The aim was to identify which of 9 crystals that contain sodium had a formation energy of -0.8532 eV/atom within 0.0800 eV/atom. Candidates were calculated one after the other with PBEsol in the unnamed code.

Prior calculations supplied the mean nearest-neighbour distance for the candidates, which is tabulated as follows.

```
candidate	structure	mean nearest-neighbour distance (Å)
NaLiSe2	P-6m2	2.6536
Na3LiH4	Pm-3m	2.3192
Na4TiSnO6	C2	2.1032
NaAlGe	P4/nmm	2.7772
Na2GaNiF7	Imma	1.9896
NaInS2	I-42d	2.5382
KNa2AgO2	I4mm	2.1944
NaSb	zinc blende	2.9749
Na6MnO4	P6_3mc	2.1793
```

Earlier results for crystals that contain sodium showed that those with a larger mean nearest-neighbour distance mostly had a higher formation energy. This trend guided the choice of candidates.

First, 0.7026 eV/atom was obtained for NaSb. This result was too high, so a crystal with a smaller mean nearest-neighbour distance was taken next: NaInS2, with 2.5382 Å, gave -0.8726 eV/atom. The result met the target of -0.8532 eV/atom within the tolerance, and this crystal was taken as the one sought.